The density of Cu5Ge2 (R-3m) should reach 8.60 g/cm³, within 0.02 g/cm³. The biaxial strain in the (0001) plane needed for this is found by PET-MAD-S 1.6 calculations in UPET. Results can be obtained for -3.6, -2.4, -1.2 and 0 %, but not for intermediate or other settings.

A first run at 0 % gives 8.20 g/cm³.
As the value is too low and stretching a crystal usually lowers its density, the next run uses -1.2 %. The result is 8.34 g/cm³.
By linear estimate from the last two runs, the target lies at about -3.4 %. The run at -3.6 %, the nearest setting available, gives 8.59 g/cm³.
With the target of 8.60 g/cm³ met within tolerance, no further run is needed. The search took three runs.